Finding the pressure that gives W3Si4Ge2 (Cm) a chosen density

For W3Si4Ge2 (Cm), the question is which pressure gives a density of 11.12 g/cm³ within 0.02 g/cm³. It is answered with PBEsol calculations, run in VASP. Runs are possible at 0, 2, 4 and 8 GPa, and not at any setting in between.

Starting at 0 GPa, the calculation gives 10.76 g/cm³. It is known that pressure raises the density. As the value obtained so far is too low, the search moves to 4 GPa, and the result there is 10.94 g/cm³.

The last two results, joined by a straight line, reach the target at about 8.0 GPa. A run at 8 GPa, the nearest setting, gives 11.12 g/cm³. This is within the tolerance of the target, so the search ends after three runs.